Among 10 crystals that contain zirconium, the aim is to find one whose Young's modulus is 223 GPa, within 10 GPa. Each candidate is calculated in turn with PET-OMAD-S using UPET 0.3.1. For each candidate, the volume per atom is already known from earlier calculations:

```
candidate,volume per atom (Å³)
ZrVPd2Si4 (Pmmm),14.2
Zr2MoN3 (P-3m1),11.1
ZrBe12 (I4/mmm),9.0
Zr3Hf2VN6 (P3m1),11.0
ZrNb3CN3 (Amm2),11.0
Sc3ZrB2C4 (Amm2),11.5
Zr3HfSi4 (Pm),17.1
ZrHfTi2Si4 (Pmmm),15.7
ZrCuAgHgS4 (I-4),22.1
ZrTiSiGe (Pmmm),16.5
```

Among crystals that contain zirconium, a larger volume per atom has mostly gone with a lower Young's modulus in earlier results, and the search uses this as a guide.

For the first candidate, Zr3Hf2VN6, the result is 341 GPa. Too high, so ZrHfTi2Si4 is tried next, with a larger volume per atom of 15.7 Å³. Its result is 115 GPa. Joining the last two results with a straight line points to a volume per atom of roughly 13.5 Å³. Of those left, ZrVPd2Si4, at 14.2 Å³, is nearest. It gives 117 GPa. To bring the value up, a crystal with a smaller volume per atom is chosen: Zr2MoN3, at 11.1 Å³. It gives 217 GPa. With this result the target is met, and the search among the crystals is complete.